The task: among 17 films with (101) faces, find one with an ionisation energy of 7.70 eV, give or take 0.10 eV. Each candidate is calculated separately with r2SCAN, using VASP. We start from the mean nearest-neighbour distance of the candidates, which earlier calculations provide:

```
candidate      crystal structure    film  mean nearest-neighbour distance (Å)
NaReO4(101)               I4_1/a   9.8 Å                                1.849
CaWO4(101)                I4_1/a   9.5 Å                                1.885
ZnGa2S4(101)               I-42m   9.3 Å                                2.221
BaRu2As2(101)             I4/mmm   3.9 Å                                2.589
PtS(101)                P4_2/mmc  15.1 Å                                2.290
Bi2SeO2(101)              I4/mmm  11.1 Å                                2.342
GeO2(101)                 rutile   7.3 Å                                1.786
NaMgSb(101)               P4/nmm  11.8 Å                                2.937
TlSe(101)                 I4/mcm   8.1 Å                                2.747
Na4SeS(101)               P4/mmm  11.5 Å                                2.827
Hf2N2O(101)               I4/mmm   3.7 Å                                1.977
Cu2HgI4(101)               I-42m   5.4 Å                                2.553
Bi2TeO2(101)              I4/mmm   3.8 Å                                2.309
TeO2(101)               P4_12_12  12.2 Å                                1.885
ZnIn2Se4(101)              I-42m   5.1 Å                                2.525
SnO2(101)                 rutile   8.0 Å                                2.030
MgF2(101)                 rutile  10.3 Å                                1.943
```

This trend holds for films with (101) faces in earlier results: a larger mean nearest-neighbour distance mostly comes with a lower ionisation energy. It helps us decide which candidate to try. The first candidate is NaReO4(101). Its ionisation energy comes out as 7.44 eV. Being below the target, the result points to a smaller mean nearest-neighbour distance. For GeO2(101) (mean nearest-neighbour distance 1.786 Å), the calculation gave 7.64 eV. This crystal fits the target, and the search is done.